### Searching among crystals of space group Cmcm for a particular volume per atom

My aim was a crystal with a volume per atom of 15.0 Å³, within 0.8 Å³, chosen from 10 crystals of space group Cmcm. I calculated each candidate's volume per atom in turn with SevenNet-0 in SevenNet.

The table gives the mean atomic mass of each candidate, which I knew beforehand:

```
candidate,mean atomic mass (u)
CsSi,80
TaSi2,79
VPO4,24
CuSO4,27
Li4TiO4,16
MgSeO4,28
La3NbO7,57
BaSi,83
Li2SeO4,22
MgSnO3,38
```

For crystals of space group Cmcm, earlier results show a clear tendency: a higher mean atomic mass mostly comes with a larger volume per atom. I let this guide the choice. I began with MgSnO3 and got 11.3 Å³. Since the value is too low, I chose La3NbO7, with a mean atomic mass of 57 u, which is higher. The result is 15.3 Å³. That meets the target of 15.0 Å³, so this crystal is the one.